Using MACE-MPA-0+D3(BJ) in MACE, we go through 13 crystals of space group P3m1 that contain sulfur one at a time, looking for a Young's modulus of 71.1 GPa within 1.0 GPa. For reference, these are the volumes per atom of the candidates from earlier calculations.

| candidate | volume per atom (Å³) |
|---|---|
| Ga8Te3Se3S2 | 25.891 |
| Al2SeS | 23.435 |
| In2SeS | 28.766 |
| ZrPtS4 | 20.580 |
| TiPtS4 | 19.104 |
| Cd4Hg2SeS5 | 26.163 |
| Hf2Se3S | 23.333 |
| HfSeS | 22.739 |
| GaTlS2 | 24.680 |
| Zr2Se3S | 23.972 |
| Mg2Zn3HgS6 | 21.484 |
| ZnCd2Te2S | 29.745 |
| Be3Cd3Se5S | 21.842 |

For crystals of space group P3m1 that contain sulfur, earlier results suggest a simple rule: a larger volume per atom mostly means a lower Young's modulus. We follow it here.

First up is Ga8Te3Se3S2, with a Young's modulus of 47.6 GPa. The value is too low. Going to a smaller volume per atom, the next candidate is ZrPtS4 at 20.580 Å³, giving 58.6 GPa. Below the target, so we choose TiPtS4, whose volume per atom of 19.104 Å³ is smaller, and obtain 70.7 GPa. This crystal meets the target, and we stop after three runs.